The task is to find the biaxial strain in its plane that gives SnS2 (single layer) an ionisation energy of 6.977 eV. The result may differ from the target by 0.004 eV. Each run uses PBEsol in Quantum ESPRESSO 7.5. Runs can be carried out at 0, +1.5, +3 and +4.5 % and at no other settings.

The first run is at 0 %. It gives 6.756 eV. The first run was made at a setting at one end of the range, and its value was too low, so only settings on one side remain. The next run therefore uses +1.5 %, which gives 6.869 eV. A straight line through the two latest runs suggests about +2.9 %. The run is made at +3 %, the closest available setting. It gives 6.966 eV. The change was in the right direction. It was too small. A run further on, at +4.5 %, gives 6.976 eV. This is within the tolerance of the target. The search stops here.

Here is the complete list of runs described above. They appear in the order in which they were carried out.

| strain (%) | ionisation energy (eV) |
|---|---|
| 0 | 6.756 |
| 1.5 | 6.869 |
| 3 | 6.966 |
| 4.5 | 6.976 |